## Finding the strain along [0001] under uniaxial stress that gives CdSe (wurtzite) a chosen uniaxial stress

This search looks for the strain along [0001] under uniaxial stress that gives CdSe (wurtzite) a uniaxial stress of -1.60 GPa, to within 0.20 GPa. Each run is a PBE+D3 calculation in VASP 6.6.1. The possible settings are -3, -1.5, +1.5 and +3 %. Values between them were not calculated.

The search starts at -1.5 %. This gives -0.77 GPa. The last result was too high. In general, more stretching needs more tensile stress. This led to -3 % as the next setting, with a result of -1.50 GPa. The result lies within the tolerance. No further runs were needed.